At what biaxial strain in the (001) plane does the volume per atom of Zr3Hf2O10 (I4/mmm) come to 11.8 Å³, within 0.1 Å³? Calculations with MACE-MPA-0 in MACE provide the answer. Only a fixed set of settings could be run, namely 0, +1, +2 and +3 %.

A first run at +1 % resulted in 11.4 Å³. It is known that stretching a crystal usually gives it more volume. Because the current value was too low, this pointed to +2 % as the next setting, and the run there gave 11.6 Å³. From a straight line through the previous two runs, I estimated about +3.0 %. The nearest setting available was +3 %, where the value came out as 11.8 Å³. Since this value lies within the tolerance, no further runs were needed, and the search took three runs in total.

The complete sequence of runs is given below.

```
strain (%),volume per atom (Å³)
1,11.4
2,11.6
3,11.8
```